We looked for the biaxial strain in the (001) plane at which Al3BN4 (P-43m) has a minimum direct gap of 2.89 eV, to within 0.02 eV, using PBEsol in VASP. Only the settings 0, +1.2, +2.4 and +3.6 % were available for the runs.

At 0 %, the first calculation gave 3.24 eV. After the first run at the end of the range gave too high a value, the only settings left were on one side of it. We ran +1.2 % next. The result was 3.09 eV.

Drawing a straight line through the last two results put the target near +2.8 %. The closest setting we could use was +2.4 %. It gave 2.96 eV. Following a straight line through the last two points, the target should be reached near +3.0 %. We used +3.6 %, the nearest available setting, and obtained 2.85 eV. No setting met the target. +2.4 % and +3.6 % are neighbours among the available settings and their results bracket 2.89 eV, but neither was within the tolerance. The closest was +3.6 %, with 2.85 eV. A straight line between the two results reaches the target at about +3.2 %.

Below, the runs described so far are listed in the order they were carried out.

| strain (%) | minimum direct gap (eV) |
|---|---|
| 0 | 3.24 |
| 1.2 | 3.09 |
| 2.4 | 2.96 |
| 3.6 | 2.85 |